### Tuning the strain normal to the plane of RbLaS2 (R-3m) through the biaxial strain in the (0001) plane

The task is to find the biaxial strain in the (0001) plane at which RbLaS2 (R-3m) has a strain normal to the plane of 1.05 %. A deviation of 0.10 % is allowed. Each run uses PET-OMat-S in UPET. The calculations can be done only at -2, -1, +1 and +2 %.

The first run is at +1 %. It gives −0.72 %. The result so far is too low. We know that a crystal that is stretched in a plane usually gets thinner across it. So the next run uses −1 %. It gives 0.72 %. The direction was right, but the step was too small. The next run is at −2 %. The result is 1.45 %. The search ends without a match. The results for −2 % and −1 % lie on either side of 1.05 %. Both miss the tolerance. We report −1 %, with 0.72 %, as the closest. Between the two results, a straight line reaches 1.05 % at about −1.5 %.

Every run from this section appears in the following table. The rows follow the order of the runs.

| strain (%) | normal strain (%) |
|---|---|
| 1 | −0.72 |
| −1 | 0.72 |
| −2 | 1.45 |